For SnO2 (rutile), the question was at which pressure its band gap would equal 3.27 eV, within 0.04 eV. It was answered with GLLB-SC calculations run in GPAW. The crystal structures had been relaxed with PBEsol before these calculations. The settings open to the runs were limited to 0, 4, 8 and 12 GPa.

The starting point was 0 GPa, where the value came out as 3.02 eV. Because the first run had already used an extreme setting and its value was too low, the search could only move in one direction. The next run used 4 GPa, which gave 3.29 eV. Since this lay within the tolerance, the search was complete.